## Finding the pressure that gives CaHf2PbO6 (Amm2) a wanted volume per atom

We want the volume per atom of CaHf2PbO6 (Amm2) to come to 12.918 Å³, within 0.040 Å³, by changing the pressure. Calculations with PBEsol in VASP 6.6.1 show when it does. Only the settings 0, 2.5, 5 and 10 GPa are available for runs.

The search begins at 0 GPa, which gives 13.370 Å³. So far the result is too high. We know that pressure lowers the volume per atom, so we move to 2.5 GPa and get 13.135 Å³. Draw a straight line through the last two results: it hits the target near 4.8 GPa. The nearest setting we can use is 5 GPa, and it gives 12.927 Å³. That is close enough to the target of 12.918 Å³, and we are done after three runs.